The question for Si12Ge3Sn (Cm) is at which biaxial strain in the (100) plane its mean nearest-neighbour distance reaches 2.3900 Å, within 0.0010 Å. We answer it with PET-MAD-S 1.6 calculations in UPET. We cannot choose the setting freely, because runs are possible only at 0, +0.8, +1.6 and +2.4 %.

We start at 0 % and obtain 2.3758 Å. As stretching a crystal usually moves its atoms apart, and the present value is too low, the search moves towards +0.8 %. With this setting we obtain 2.3826 Å.

Drawing a straight line through the last two results, we expect the target near +1.67 %. We run the closest available setting, +1.6 %, and obtain 2.3893 Å. This result is close enough to the target of 2.3900 Å, and the search stops after three runs.